Selecting from crystals with the cubic perovskite structure that contain oxygen by formation energy

Using WC in Quantum ESPRESSO, candidates from 8 crystals with the cubic perovskite structure that contain oxygen are calculated one after another to find a formation energy of -2.04 eV/atom, within 0.05 eV/atom. From earlier calculations, the mean nearest-neighbour distances of the candidates are as follows.

| candidate | mean nearest-neighbour distance (Å) |
|---|---|
| TiGeO3 | 2.08 |
| LaCuO3 | 2.07 |
| BaTiO3 | 2.16 |
| YCuO3 | 2.03 |
| NiBiO3 | 2.04 |
| PbTiO3 | 2.12 |
| SrTiO3 | 2.11 |
| TiSnO3 | 2.11 |

For crystals with the cubic perovskite structure that contain oxygen, earlier results point to a link: a larger mean nearest-neighbour distance usually comes with a lower formation energy. The search uses this as a guide. For PbTiO3, the first candidate, the formation energy comes out as -2.37 eV/atom. Too low. Next comes SrTiO3, whose mean nearest-neighbour distance is smaller, at 2.11 Å, and its result is -3.27 eV/atom. Moving away from the target, the result for SrTiO3 goes against the rule of thumb, and the mean nearest-neighbour distance is evidently not all that counts. The search goes on. With the result too low, NiBiO3 is chosen for its smaller mean nearest-neighbour distance of 2.04 Å. It yields -0.93 eV/atom. Linear estimation from the last two results suggests a mean nearest-neighbour distance of about 2.07 Å. With 2.07 Å, LaCuO3 is the nearest candidate left. It yields -2.07 eV/atom. Thus the crystal being looked for is found after four runs.